Which of the crystals of three elements has the wanted elastic constant C11

The aim is to find, among 12 crystals of three elements, one with an elastic constant C11 of 76.57 GPa, within 8.00 GPa. Candidates are calculated one at a time with LDA in SIESTA. Earlier calculations give the volume per atom for each candidate, as listed below.

```
candidate,structure,volume per atom (Å³)
ScAlAs2,P4/mmm,18.953
TaSiC2,R3m,11.955
CaPb2Bi2,P-3m1,33.904
WSeS,R3m,18.311
Al2CuRh,Heusler,12.823
Mg5TeSe4,I-4m2,27.034
HfTiS4,P-3m1,19.020
MgCd2F6,P-3m1,11.615
TiNiSn,half-Heusler,16.491
Hg2TeS,P3m1,28.993
Sc2Te2Se,R3m,26.225
SrPbSe2,R-3m,28.739
```

The choice is guided by earlier results for crystals of three elements: those with a larger volume per atom mostly have a lower elastic constant C11. First, CaPb2Bi2 is calculated, giving 42.39 GPa. Too low. Next comes Hg2TeS, whose volume per atom is smaller at 28.993 Å³, and it gives 71.11 GPa. That value lies within the tolerance, and the search among crystals ends here after two runs.